Determination of the thickness of a film with (11-20) faces at which GaAlP2 (P3m1) attains a target mean nearest-neighbour distance

It was to be determined at which thickness of a film with (11-20) faces the mean nearest-neighbour distance of GaAlP2 (P3m1) comes to 2.3488 Å within 0.0009 Å. Calculations were performed with MACE at the MACE-MPA-0 level. Runs are available at 5.8, 7.8, 9.7 and 11.7 Å only.

The search was started at 5.8 Å. The result was 2.3300 Å. A value below the target was obtained in the first run, which used a setting at one end of the range. The search is therefore continued on the one remaining side, with 7.8 Å. The result is 2.3333 Å. The previous change proved too small. Proceeding in the same direction, a run at 9.7 Å was carried out and yielded 2.3430 Å. As the last step fell short in the correct direction, the next run was performed at 11.7 Å. It gave 2.3487 Å. This lies within the tolerance, and the search is ended.